Finding the biaxial strain in the (10-10) plane that gives SiC (wurtzite) the wanted phonon-limited hole mobility at 300 K normal to the strained plane

At what biaxial strain in the (10-10) plane does the phonon-limited hole mobility at 300 K normal to the strained plane of SiC (wurtzite) come to 651 cm²/(V s), within 40 cm²/(V s)? This is settled by calculations with Quantum ESPRESSO 7.5 using PBEsol. Mobilities combine HSE06 bands (VASP) with GGA electron–phonon couplings (Quantum ESPRESSO). Calculations are available only at 0, +1.5, +3 and +4.5 %, so the answer has to be drawn from these settings.

Starting at 0 %, one obtains 140 cm²/(V s).

A value that is too low at the very end of the range leaves only the settings on one side to be tried, and the search accordingly moved to +3 %, where the result was 836 cm²/(V s).

Drawing a straight line through the last two points suggests roughly +2.2 %, so the run is made at the nearest setting, +1.5 %, which yields 664 cm²/(V s).

The result is therefore close enough to the target, and the search concluded after three runs.